At what pressure is the density of BaClF (P4/nmm) equal to 4.68 g/cm³, within 0.02 g/cm³? PBE calculations in Quantum ESPRESSO 7.5 give the answer. The search is limited to 0, 1.5, 3 and 4.5 GPa, as runs at other settings are not possible.

The search starts at 0 GPa, with a result of 4.39 g/cm³. So far the result is too low. Because pressure raises the density, the search moves to 3 GPa, which gives 4.68 g/cm³. This meets the target of 4.68 g/cm³ within the tolerance, and the search ends after two runs.